### A search through crystals of space group Amm2 that contain chlorine for a given band gap

One of 9 crystals of space group Amm2 that contain chlorine is wanted with a band gap of 1.308 eV, within 0.060 eV. Candidates are calculated one at a time with LDA, using GPAW. Before these calculations, the crystal structures had been relaxed with a different method, PBEsol.

Each candidate comes with a known mean atomic mass, collected in the table below.

| candidate | mean atomic mass (u) |
|---|---|
| SnPbSbCl | 121 |
| Li5PS4Cl2 | 22 |
| CdSnSbCl | 97 |
| Cu5PS4Cl2 | 46 |
| GeSnSbCl | 87 |
| Ag5PS4Cl2 | 64 |
| NaAuCl2 | 73 |
| SnPbSb2Cl2O4 | 70 |
| K2PdBr3Cl | 66 |

For crystals of space group Amm2 that contain chlorine, previous calculations show that those with a higher mean atomic mass usually have a smaller band gap, and the search makes use of this trend.

The first candidate is SnPbSbCl, and its band gap comes out at 0.000 eV.

Being too low, the result points towards a lower mean atomic mass, so NaAuCl2 is tried next. Its mean atomic mass is 73 u, and it yields 0.000 eV.

The value lies below the target. A lower mean atomic mass is needed, and Li5PS4Cl2, with 22 u, gives 2.542 eV.

A linear estimate places the target at a mean atomic mass of around 47 u, so the next candidate is Cu5PS4Cl2, whose mean atomic mass is 46 u. It gives 1.196 eV.

The search closes here with nothing found. The results so far, read together with the rule that guided each choice, place the wanted mean atomic mass between 22 u and 46 u. No candidate left to try lies in that range, and the closest any result came was Cu5PS4Cl2's 1.196 eV.